**Determination of the biaxial strain in the (100) plane at which Hf2TiSnS8 (Cm) attains a prescribed density**

The aim is to find the biaxial strain in the (100) plane that brings the density of Hf2TiSnS8 (Cm) to 5.22 g/cm³, within 0.02 g/cm³. This is done by a sequence of calculations with PBE+D3(BJ) in VASP. The settings open to calculation are restricted to -3, -1.5, 0, +1.5 and +3 %.

The search is begun at +3 %, where 4.91 g/cm³ is obtained.

Because the current result is too low and stretching a crystal usually lowers its density, the search proceeds to 0 %. The value found there is 5.11 g/cm³.

A straight line drawn through the last two points meets the target at about -1.6 %. The next run is carried out at the nearest available setting, -1.5 %, with the result 5.23 g/cm³.

The search therefore ends at -1.5 %, whose value of 5.23 g/cm³ satisfies the target of 5.22 g/cm³.